Using UPET 0.3.1 with PET-MAD-S 1.6+D3(BJ), a series of runs for Sc4AlIn3N8 (Cm) was made to locate the share of In replaced by Ga that gives a Debye temperature of 711 K to within 5 K. Runs are restricted to 0, 33.3, 66.7 and 100 %.

The first run, at 0 %, gives 700 K. The first run was made at one end of the available range, and its result was too low. Only settings on one side of it therefore remain, and the next run uses 33.3 %, which gives 713 K. This lies within the tolerance, so the search ends here. By interpolation, the setting that gives exactly 711 K is close to 28.2 %.